Which of 9 crystals of space group P-3m1 that contain nitrogen has a minimum direct gap of 2.73 eV, within 0.04 eV? To answer this, the minimum direct gap of one candidate after another is calculated with HSEsol in VASP. Structural relaxation was carried out in advance with PBE, and the values were calculated for those structures.

The mean atomic mass of each candidate is known beforehand and appears in the table below.

```
candidate  mean atomic mass (u)
ScInN2                       47
Ga2InN3                      49
YIn2N3                       60
Sc2BN3                       24
YGa2N3                       45
ScAlN2                       25
Sc2GaN3                      34
YSc2N3                       37
YAl2N3                       31
```

Earlier results for crystals of space group P-3m1 that contain nitrogen show that those with a higher mean atomic mass mostly have a smaller minimum direct gap. This trend guides the choice of the next candidate.

The search starts with YIn2N3. Its calculated minimum direct gap is 1.69 eV. The value is below the target. The next candidate therefore has a lower mean atomic mass: YSc2N3, at 37 u, gives 1.73 eV. As the result falls short of the target, we turn to a crystal with a lower mean atomic mass, namely Sc2BN3 (24 u), which yields 2.75 eV. This crystal meets the requirement, and the search is complete after three runs.